Which of 10 point defects in crystals that contain arsenic has a defect formation energy of 0.50 eV, to within 0.10 eV? The defect formation energy is calculated with MACE-MPA-0 in MACE 0.3.16, one candidate at a time. From earlier calculations, the candidates have the following values of outward shift of the neighbours.

```
candidate    crystal structure                                                               defect  mean outward shift of neighbours (Å)
RbMg2AsSe                I-4m2  As vacancy, −1% biaxial strain in the (001) plane, cell of 24 atoms                                 0.150
CdHgAsI                    R3m                                   I-on-Hg antisite, cell of 28 atoms                                 0.616
AlInSbAs                   R3m                                  Sb-on-Al antisite, cell of 28 atoms                                 0.213
Al3Ga3SbAs5                 Cm                           As vacancy (site 2 of 5), cell of 23 atoms                                -0.349
Ga3AlAs4                  P3m1                    Al-on-As antisite (site 4 of 4), cell of 32 atoms                                 0.020
Al3AsP2                   P3m1                     P-on-Al antisite (next to 4 P), cell of 24 atoms                                -0.048
Ga3In2As4P                 R3m                           As vacancy (site 4 of 4), cell of 29 atoms                                -0.284
Tl3AsSe3                   R3m                                  Se-on-As antisite, cell of 28 atoms                                 0.038
Bi3As5                     R3m                   Bi-on-As antisite (next to 3 Bi), cell of 32 atoms                                 0.171
AlBAs2                   P-4m2                                   Al-on-B antisite, cell of 32 atoms                                 0.277
```

Earlier results suggest a rule for point defects in crystals that contain arsenic. Those with a larger outward shift of the neighbours mostly show a lower defect formation energy, and the next candidate is picked accordingly.

Starting with the Se-on-As antisite in Tl3AsSe3, the result is 0.91 eV.

That is too high, so next comes a crystal with a larger outward shift of the neighbours: the Bi-on-As antisite in Bi3As5, at 0.171 Å. It gives 0.53 eV.

This is the crystal in question, and the search ends.